### Screening of crystals that contain tin for a chosen band gap

Among 10 crystals that contain tin, I searched for one whose band gap is 1.86 eV to within 0.08 eV. Each candidate was calculated separately with r2SCAN in VASP. I took the structures from an earlier relaxation at the PBEsol level. I list the candidates with their mean atomic mass, which was available before the search.

```
candidate	structure	mean atomic mass (u)
Ni4AgAuSn2	R3m	97.13
Au12Sn3Sb	Fmm2	177.60
Sr3Hf2SnO9	P-3m1	58.84
In2AgAuSn	Amm2	130.64
HfGe4SnO8	P2/m	51.12
CsSnI2Cl	Pmmm	108.17
AuPdSn6Bi2	P2	143.36
Ti4Ni4Si2GeSn	Pm	56.15
MgSnO2	P2_1/m	43.75
Si3Ge2Sn	P3m1	58.04
```

I guide the choice by a trend seen in earlier results for crystals that contain tin: those with a higher mean atomic mass mostly have a smaller band gap.

I began with Si3Ge2Sn, whose band gap I calculated as 0.26 eV.

The result is below the target. Next came HfGe4SnO8, with a lower mean atomic mass of 51.12 u, which gave 1.82 eV.

This crystal is the one I was looking for.